## Pressure needed for a given maximum zone-centre phonon frequency without LO shift in Sc (hcp)

Calculations with PET-OMat-S, run in UPET, were used to find the pressure that brings the maximum zone-centre phonon frequency without LO shift of Sc (hcp) to 254 cm⁻¹, allowing a deviation of 1 cm⁻¹. Calculations for this entry are available only at 0, 1.5, 3 and 4.5 GPa.

Starting at 0 GPa, the calculation gives 226 cm⁻¹. The opening run sat at the end of the available range and fell short of the target. Only one direction is left to try, so 1.5 GPa follows, with a result of 235 cm⁻¹.

By a linear estimate from the last two runs, the target should lie near 4.7 GPa. Using the closest available setting, 4.5 GPa, gives 254 cm⁻¹. With this the result falls inside the tolerance, so no further runs are needed.